I searched 12 crystals that contain yttrium for a density of 7.1 g/cm³, with a tolerance of 0.1 g/cm³, calculating one candidate at a time with PBE in VASP 6.6.1. The mean atomic mass is already known for every candidate, as listed below.

| candidate | mean atomic mass (u) |
|---|---|
| YAl2BN4 (P3m1) | 26.2 |
| YTaO4 (C2/m) | 55.6 |
| YSc2AlGa2N6 (Pmm2) | 35.8 |
| Y2CoO4 (I4/mmm) | 43.0 |
| YTaO4 (I-4m2) | 55.6 |
| YScInN3 (Pm) | 48.5 |
| Y4PClO4 (P2/m) | 48.6 |
| LuY2ScO6 (P3m1) | 49.4 |
| CsYSn2O6 (P4/mmm) | 55.5 |
| YAl2Ge2 (P-3m1) | 57.6 |
| YIn3 (Cu3Au type) | 108.3 |
| YAlO3 (R3) | 32.8 |

For crystals that contain yttrium, earlier results show that those with a higher mean atomic mass mostly have a higher density, so I used that to guide the choice. First I calculated YAl2Ge2 and got 4.5 g/cm³. That is too low. The next candidate has a higher mean atomic mass. It is YIn3, at 108.3 u, and it gives 7.1 g/cm³. That matches 7.1 g/cm³, so this is the crystal I was after, found in two runs.